**Finding the pressure that gives CaTiO3 (cubic perovskite) a chosen volume per atom**

The pressure is varied until the volume per atom of CaTiO3 (cubic perovskite), calculated with r2SCAN in VASP 6.6.1, lies within 0.1 Å³ of 10.7 Å³. Calculations are available only at 0, 4, 8, 12 and 16 GPa.

The search starts at 0 GPa, which gives 11.5 Å³. So far the result is too high, and pressure lowers the volume per atom. The search therefore continues with 4 GPa, giving 11.3 Å³. The last two runs, joined by a straight line, point to about 16.0 GPa. At 16 GPa, the nearest available setting, the value is 10.7 Å³. The result is within the tolerance, and no further run is needed.